## Biaxial strain in the (0001) plane required for a target in-plane stress in Hf2AlW2C3 (P-3m1)

The question here is at which biaxial strain in the (0001) plane the in-plane stress of Hf2AlW2C3 (P-3m1) reaches 5.94 GPa, within 1.00 GPa. Calculations with PBE in VASP 6.6.1 are used to answer it. Runs are possible at -3, -1.5, +1.5 and +3 % and at no other setting.

At −3 %, the first calculation gives −14.32 GPa. So far the result is too low. It is known that more stretching needs more tensile stress, and this points to +1.5 % as the next setting. That run gives 6.10 GPa. That result is close enough to 5.94 GPa, and the search stops. An interpolation between the runs gives about +1.46 % as the setting for exactly 5.94 GPa.